Search for CdSn3S4 (Pm-3m): at what share of Sn replaced by Pb is the formation energy equal to −0.483 eV/atom, within 0.002 eV/atom? Each run is a PBEsol calculation in VASP. Runs are available only at 0, 33.3, 66.7 and 100 %.

The search starts at 33.3 %. The result is −0.469 eV/atom. The result is too high. One point does not give a direction. So the next run is at 66.7 %, giving −0.482 eV/atom. That is close enough to −0.483 eV/atom. Search done after two runs.